Suppose we want the band gap of MgZnH4O4 (P2/m) to be 2.97 eV, give or take 0.01 eV. What biaxial strain in the (100) plane is needed? Calculations with PBE+D3(BJ), using VASP 6.6.1, will tell us. Each calculation has to use one of the settings listed here: -2.4, -1.2, 0, +1.2 and +2.4 %.

Starting at 0 %, we obtain 3.11 eV. That is too high, and a single run cannot tell us which way to go, so we make a second run at −1.2 %. It gives 3.18 eV.

If we draw a straight line through the last two results, it meets the target at roughly +2.4 %. We therefore run at +2.4 %, the closest available setting, and get 2.97 eV. That falls within the tolerance, and the search is complete.

The runs discussed above are collected in the table below, in the order in which they were carried out.

```
strain (%)  band gap (eV)
0                    3.11
−1.2                 3.18
2.4                  2.97
```